**Selecting from crystals of space group R3m by minimum direct gap**

Using PBEsol in GPAW 26.7.0, the minimum direct gap is calculated for candidates from 10 crystals of space group R3m in turn until one lies within 0.1 eV of 3.2 eV.

Earlier calculations provide the formation energy of all candidates. They are collected in the table below.

```
candidate,formation energy (eV/atom)
MgCdTe2,-0.5981
TiCdAs2,-0.1221
MgZnTe2,-0.5876
CuAuI2,-0.1436
MgHgTe2,-0.4862
Rb2SeI3Cl3,-1.0379
MgTiO3,-2.7110
YAgTeS,-1.0692
AgPO3,-1.1639
Al2Ga2InAs5,-0.3187
```

The candidates are crystals of space group R3m. For such crystals of space group R3m, earlier results link a higher formation energy with a smaller minimum direct gap in most cases. The choice relies on this link.

For the first candidate, YAgTeS, the minimum direct gap comes out as 1.6 eV. The value falls short of the target, so the search moves to a lower formation energy. MgTiO3, at -2.7110 eV/atom, gives 3.2 eV. This crystal meets the target, which ends the search.